Goal: a lattice parameter a of 4.704 Å (tolerance 0.010 Å) for SiO2 (P3_221), by adjusting the pressure. Method: r2SCAN in the unnamed code. In this setup, runs are possible only at 0, 1.5, 3 and 6 GPa.

I started at 0 GPa and obtained 4.919 Å. So far the result is too high. It is known that pressure usually shortens the lattice parameters. On that basis I continued with 3 GPa, which gave 4.801 Å. From a straight line through the last two runs I expected the target near 5.5 GPa. The run at 6 GPa, the nearest setting, gave 4.710 Å. The result lies within the tolerance of the target, so no further runs are needed.